### Biaxial strain in its plane needed for a target minimum optical phonon frequency in BSb (single layer)

At which biaxial strain in its plane does the minimum optical phonon frequency of BSb (single layer) reach 118.75 cm⁻¹, within 0.90 cm⁻¹? Calculations with r2SCAN in GPAW answer this. Values are available at -1, 0, +1 and +2 %. Other settings have no entries.

The search begins at 0 %, with a result of 106.75 cm⁻¹. Too low. A single run gives no direction, so we try +1 %. The result is 115.78 cm⁻¹. The last step helped, but not enough. Next is +2 %. It gives 118.15 cm⁻¹. This matches the target of 118.75 cm⁻¹ within the tolerance. The search stops after three runs.